**Searching among crystals of space group Imm2 for a crystal with a prescribed shear modulus**

In this protocol the shear modulus of 10 crystals of space group Imm2 is calculated one crystal after the other with PET-OMAD-S+D3(BJ) in UPET until one of them reaches 29.85 GPa within 1.00 GPa.

The starting point is the volume per atom of the candidates, taken from earlier calculations and given in the following table.

| candidate | volume per atom (Å³) |
|---|---|
| Ga3SbAsP | 22.829 |
| ZnCd2Te3 | 30.830 |
| ZnCdHgS3 | 22.260 |
| AlGaInAs3 | 23.784 |
| In3AsP2 | 25.539 |
| Al3In2P5 | 21.691 |
| AlGaInP3 | 21.301 |
| GaIn2AsN2 | 17.011 |
| ZnHg2Te3 | 31.021 |
| Al4B4SbAsP6 | 16.288 |

The choice of candidate follows a trend seen in earlier results for crystals of space group Imm2: where the volume per atom is larger, the shear modulus is mostly lower.

We begin with Al3In2P5, and the calculation gives 36.49 GPa.

Since the result lies above the target, we turn to a crystal with a larger volume per atom, namely In3AsP2 at 25.539 Å³. It gives 29.05 GPa.

This lies within the tolerance around the target of 29.85 GPa, so this crystal is the one sought, found after two runs.